The lattice parameter a of Nb5CN4 (R-3m) depends on the pressure. Target: 3.1559 Å, tolerance 0.0010 Å. Each run is a PET-OMat-S calculation in UPET. We can run at 0, 1.5, 3 and 6 GPa and at no other setting.

At 6 GPa, the first calculation gives 3.1331 Å. The last result was too low. The next step follows because pressure usually shortens the lattice parameters. It is 3 GPa, which gives 3.1443 Å.

A linear estimate puts the target near -0.1 GPa. The run at 0 GPa, the nearest available, gives 3.1560 Å. The result is close enough to 3.1559 Å. The search ends here, after three runs.